Using PBEsol in VASP 6.6.1, we look for the pressure that brings the change in volume per atom of SrHfCuO4 (I4mm) to -4.9 %, allowing a tolerance of 0.3 %. It should be kept in mind that the calculations were restricted to 2.5, 5, 7.5 and 10 GPa.

Starting at 10 GPa, the result is -5.7 %.

Starting from an end setting, the search obtained a value below the target, so only settings on the opposite side remain under consideration. Of these, 5 GPa is taken next and gives -3.1 %.

Fitting a straight line to the last two results gives an estimate of about 8.5 GPa. The nearest available choice is 7.5 GPa, where the calculation returns -4.4 %.

The search ends without a suitable setting. The target, -4.9 %, falls between the results for 7.5 GPa and 10 GPa, two adjacent settings, and neither lies within the tolerance. The nearer result is that of 7.5 GPa, at -4.4 %. Interpolating linearly between them suggests the target would be reached near 8.5 GPa.

The following table summarizes each of the runs described above, in order of execution.

| pressure (GPa) | change in volume (%) |
|---|---|
| 10 | -5.7 |
| 5 | -3.1 |
| 7.5 | -4.4 |